We search 8 crystals with the wurtzite structure for a crystal with a maximum zone-centre phonon frequency without LO shift of 218.5 cm⁻¹, accepting deviations up to 20.0 cm⁻¹. Each candidate is calculated separately with PW91 in SIESTA. Earlier calculations provide the volume per atom for every candidate, and these values are collected in the table below.

```
candidate	volume per atom (Å³)
AlSb	30.5
InN	16.5
InSb	36.8
ZnS	20.0
CuCl	20.4
SiC	10.6
CdSe	29.3
AlN	10.7
```

Among crystals with the wurtzite structure, a larger volume per atom has in earlier results mostly gone together with a lower maximum zone-centre phonon frequency without LO shift. The search uses this to decide which candidate to try.

The calculation for CdSe, the first candidate, yields 183.4 cm⁻¹. The result is below the target, so we continue with ZnS, a candidate with a smaller volume per atom (20.0 Å³), and obtain 339.5 cm⁻¹. The result is above the target, so we continue with CuCl, a candidate with a larger volume per atom (20.4 Å³), and obtain 244.1 cm⁻¹. In total, three runs were carried out, and the search ends without locating the wanted crystal. From the trend in the results and the guiding rule, its volume per atom ought to lie between 20.4 Å³ and 29.3 Å³, but the remaining candidates all fall outside this window. The nearest value found belongs to CuCl and amounts to 244.1 cm⁻¹.